**A search over pressure for a chosen density of ZrO2 (fluorite)**

To find the pressure at which ZrO2 (fluorite) had a density of 6.803 g/cm³, within 0.020 g/cm³, a series of LDA calculations was run in CP2K. Runs were possible at 0, 4, 8, 12 and 16 GPa and at no intermediate or further settings.

At 0 GPa, the first run gave 6.452 g/cm³. Because pressure raises the density, and the value obtained so far was too low, the appropriate next setting was 4 GPa. It gave 6.544 g/cm³. A straight line through the last two runs reached the target at about 15.3 GPa. The nearest available setting was 16 GPa, which gave 6.799 g/cm³. Since this fell within the tolerance, the search stopped after three runs.